The question here is at which biaxial strain in the (001) plane the density of Hf2Nb2CN3 (Pm) reaches 10.72 g/cm³, within 0.02 g/cm³. We answer it with r2SCAN calculations in VASP. Runs can be done at -0.75, 0, +0.75 and +1.5 %, but not at any setting in between or beyond.

The search begins at +1.5 %, with a result of 10.68 g/cm³. The current result is too low. Given that stretching a crystal usually lowers its density, the setting 0 % is the sensible next step, and it yields 10.88 g/cm³. The runs at 0 % and +1.5 % fall on either side of the target. A run at +0.75 %, in between, gives 10.78 g/cm³. Between +0.75 % and +1.5 %, two neighbouring settings, the result crosses the target of 10.72 g/cm³, yet neither result is close enough to count. The best we can offer is +1.5 %, which gives 10.68 g/cm³. Linear interpolation places the target near +1.20 %.